We seek, among 12 crystals that contain zirconium, one whose density of states near the Fermi level is 0.633 states/eV per atom within 0.020 states/eV per atom, calculating the density of states near the Fermi level of one candidate at a time with LDA in CP2K. Structures: relaxed with r2SCAN before these calculations.

The table gives the known mean atomic mass of each candidate.

| candidate | mean atomic mass (u) |
|---|---|
| Zr2CN (R-3m) | 52.12 |
| Zr6GeBi2 (P-62m) | 115.33 |
| ZrMo3C2N2 (P-3m1) | 53.89 |
| ZrMoCN (R3m) | 53.30 |
| ZrTi2N3 (Immm) | 38.16 |
| Zr6FeTe2 (P-62m) | 95.38 |
| Zr2Cu (I4/mmm) | 82.00 |
| ZrMo3N4 (P-3m1) | 54.39 |
| ZrTiN2 (P-6m2) | 41.78 |
| ZrTi2CN2 (I4mm) | 37.83 |
| Zr3O (P6_322) | 72.42 |
| Zr3As (P6_3/mmc) | 87.15 |

Among crystals that contain zirconium, a higher mean atomic mass has mostly gone with a higher density of states near the Fermi level in earlier results. The choice of candidate follows this trend.

1. First, ZrTi2N3. Result: 0.418 states/eV per atom.
2. Too low. Next candidate, higher in mean atomic mass: ZrMo3N4 (54.39 u), with 0.389 states/eV per atom.
3. Result for ZrMo3N4: further from the target, against expectation from mean atomic mass. The search continues nonetheless. Since the last result is too low, the next candidate has a higher mean atomic mass: Zr2Cu, at 82.00 u, giving 0.645 states/eV per atom.

This crystal is the one sought, and the search ends.